## Finding the biaxial strain in the (0001) plane that gives Cd2TeSe (R3m) a chosen in-plane stress

We want the biaxial strain in the (0001) plane at which Cd2TeSe (R3m) has an in-plane stress of -1.6 GPa. A deviation of up to 0.2 GPa is acceptable. The calculations use PET-OMat-S+D3(BJ) in UPET. Runs are available only at -2.4, -1.2, +1.2 and +2.4 %.

We begin at -1.2 %. The result is -0.8 GPa.

At this point the value is too high. A known fact helps here: more stretching needs more tensile stress. It points the search toward -2.4 %. The value for -2.4 % is -1.7 GPa. This meets the target within the tolerance. The search took two runs.